To find the strain along [100] under uniaxial stress at which GaIn2Sb3 (Imm2) attains a volume per atom of 33.371 Å³, within 0.030 Å³, we performed a series of AM05 calculations with VASP 6.6.1. Since runs are possible only at 0, +1.2, +2.4 and +3.6 %, the answer is restricted to these values.

The search started from 0 %, which gives a value of 32.834 Å³. It is known that stretching a crystal usually gives it more volume. As the current result was too low, this pointed to +2.4 % as the next setting, and the run there gave 33.185 Å³. Drawing a straight line through the last two points suggests that the target is reached at roughly +3.7 %. At the nearest available setting, +3.6 %, the calculation yields 33.363 Å³. This value lies within the tolerance, so the search was complete after three runs.